Using PBE in VASP 6.6.1, we look for the biaxial strain in the (0001) plane that brings the density of GaIn6As7 (R3m) to 5.321 g/cm³, within 0.006 g/cm³. We can run calculations at -0.5, 0, +0.5 and +1 % and at no other settings.

A first calculation at 0 % yields 5.282 g/cm³. The current value is too low. It is known that stretching a crystal usually lowers its density, so -0.5 % is the sensible next step. The run at -0.5 % gives 5.320 g/cm³. This meets the target of 5.321 g/cm³ within the tolerance, so no further runs are needed.